Effective hole mass across crystals of four elements: finding a crystal with a set value

The task is to find, among 13 crystals of four elements, a crystal whose effective hole mass is 1.70 mₑ within 0.10 mₑ. Each candidate is computed in turn with AM05 in VASP. All geometries come from an earlier relaxation with PBEsol.

Here are the candidates together with their band gap, taken from earlier calculations.

\begin{tabular}{lr}
\hline
candidate & band gap (eV) \\
\hline
Cs2Sn2BrCl5 (Cmmm) & 0.506 \\
LaSc2GaO6 (R3) & 4.363 \\
TiSiSn2O8 (P3m1) & 3.067 \\
ScGaIn2N4 (R-3m) & 1.173 \\
TlPbI2Br (P2\_1/m) & 1.721 \\
MgPb2Se2S (Cmc2\_1) & 0.994 \\
HfSiSn2O8 (P3m1) & 2.892 \\
BaSrTi2O6 (P4mm) & 1.795 \\
RbLaHf2S6 (P4/mmm) & 0.350 \\
KLiNb2O6 (R32) & 1.941 \\
ScAl2GaN4 (P3m1) & 2.880 \\
TlPbI2Br (P4/mmm) & 1.140 \\
KLiTa2O6 (R32) & 2.541 \\
\hline
\end{tabular}

For crystals of four elements, a larger band gap mostly goes with a larger effective hole mass, as earlier results show. We use this to choose.

1. A first calculation on ScGaIn2N4 returns 0.45 mₑ.
2. To bring the value up, the next candidate has a larger band gap: ScAl2GaN4 (2.880 eV). It returns 0.79 mₑ.
3. As the value falls short of the target, the next candidate should have a larger band gap. This is LaSc2GaO6, at 4.363 eV, which gives 1.76 mₑ.

Since this crystal meets the target, the search is complete after three runs.